The target is a mean nearest-neighbour distance of 1.9069 Å for Zn2SiSnO6 (R3), to within 0.0010 Å. Runs with PBE in VASP at different values of the biaxial strain in the (0001) plane are used to locate it. Only the settings 0, +1, +2 and +3 % were available for the runs.

The first run, at 0 %, gives 1.8919 Å.

With the value too low, the choice of the next setting follows from the fact that stretching a crystal usually moves its atoms apart. Accordingly, +2 % is tried next, and it yields 1.9070 Å.

This lies within the tolerance, which completes the search.